We look for a volume per atom of 25.52 Å³, within 0.80 Å³, among 13 crystals of space group P4/mmm. Each candidate is calculated separately. The method is PBE, the program VASP 6.6.1.

The table gives the known mean atomic mass of each candidate.

```
candidate,mean atomic mass (u)
InAu,155.9
Sr2MnOsO6,51.6
BaMgCd2O4,56.3
V2BC,31.2
ZrAlC2,35.6
SmEr3Fe8As8,84.9
MnNi3,57.8
Li6S2ICl,26.8
Rb4FeSbCl12,52.5
ZnSnSe2,85.5
Cs2GePbI6,130.7
Y2InPdGe4,86.2
Sr2MnSnO6,44.5
```

The mean atomic mass helps us here. In earlier results for crystals of space group P4/mmm, crystals with a higher mean atomic mass mostly also had a larger volume per atom.

First we calculate V2BC. Its volume per atom is 9.35 Å³.

This lies below the target. So we move to a higher mean atomic mass. Y2InPdGe4 has 86.2 u and gives 20.30 Å³.

The result is too low. A crystal with a higher mean atomic mass should help. We choose Cs2GePbI6, at 130.7 u, and get 47.95 Å³.

No crystal was found. The wanted mean atomic mass lies between 86.2 u and 130.7 u, judging by the results and the rule that guided the search. The untried candidates all fall outside this range. The closest was Y2InPdGe4, with 20.30 Å³.